This search looks for the thickness of a film with (111) faces giving BaCl2 (fluorite) a minimum direct gap of 5.458 eV, with a tolerance of 0.005 eV. Each run is a PBE calculation in GPAW. Worth bearing in mind that runs are limited to 4.3, 8.5, 12.8 and 17.1 Å.

At 4.3 Å the calculation returns 5.118 eV. Value too low on the first run, at the limit of the range. With only one side left to try, 12.8 Å is the obvious next step. It returns 5.457 eV. Inside the tolerance, so no further runs are needed. Two runs in all.